Calculations with PBE in the unnamed code are used to find the share of Mg replaced by Al at which the mean nearest-neighbour distance of Mg (hcp) comes to 2.839 Å, within 0.005 Å. The choice of setting is confined to 0, 37.5, 50, 87.5 and 100 %, as runs cannot be performed anywhere else.

A first run was made at 50 %, giving 2.959 Å. The result is too high. Since one run does not show which way to go, a second run was made at 0 %, giving 3.189 Å. Drawing a straight line through the last two results gives about 76 % for the target. At 87.5 %, the nearest setting available, 2.853 Å was found. The next run was made further along, at 100 %, because the last step had not gone far enough. It gave 2.840 Å. This agrees with the target of 2.839 Å within the tolerance. The search is therefore completed, after four runs.

For reference, the runs are tabulated below in the sequence in which they were performed.

```
share replaced (%)  mean nearest-neighbour distance (Å)
50                                                2.959
0                                                 3.189
87.5                                              2.853
100                                               2.840
```